The question is which of 10 crystals with the zinc-blende structure comes within 0.1 eV of a width of the top valence band of 3.2 eV. Calculations with r2SCAN in the unnamed plane-wave code check one candidate at a time. From earlier calculations, the candidates have the following shortest interatomic distances:

\begin{tabular}{lr}
\hline
candidate & shortest distance (Å) \\
\hline
AlAs & 2.459 \\
GaP & 2.360 \\
AlP & 2.372 \\
CdSe & 2.656 \\
BP & 1.964 \\
NaI & 3.069 \\
BeTe & 2.450 \\
CdS & 2.545 \\
InP & 2.558 \\
BiB & 2.378 \\
\hline
\end{tabular}

In crystals with the zinc-blende structure, a larger shortest interatomic distance usually comes with a smaller width of the top valence band, according to earlier results. The search relies on this.

The first candidate is AlAs, with a width of the top valence band of 2.9 eV. That is too low, so the next candidate has a smaller shortest interatomic distance: BiB, at 2.378 Å. It gives 4.4 eV. The last two results, joined by a straight line, call for a shortest interatomic distance near 2.443 Å. Among the candidates left, BeTe at 2.450 Å comes nearest and gives 3.2 eV. The result matches the target of 3.2 eV within the tolerance. This is the crystal the search looks for.